Which of these 11 crystals of two elements has an effective hole mass of 1.887 mₑ, within 0.020 mₑ? We calculate the effective hole mass one candidate at a time, using PBE in SIESTA. All geometries come from a prior relaxation with PBEsol. From earlier calculations, the band gap of every candidate is known. It is listed below.

```
candidate  structure  band gap (eV)
SnS2           Fd-3m          1.136
In2S3           R-3c          0.542
Si9Ge            I-4          0.572
BaTe       rock salt          2.005
Si11Ge3         Imm2          0.485
Si7Ge            R3m          0.540
ZrS2          Pca2_1          0.849
ZrO2          Pca2_1          3.822
Hf3N4          Fd-3m          0.840
CdSe2           Pa-3          0.765
Al2S3           R-3c          2.459
```

The choice follows a trend seen in earlier results. For crystals of two elements, those with a larger band gap mostly have a larger effective hole mass.

1. The first run is on BaTe. It gives 0.364 mₑ.
2. The value falls short. A crystal with a larger band gap should help. ZrO2, at 3.822 eV, gives 1.892 mₑ.

This is the crystal that was looked for. The search ends after two runs.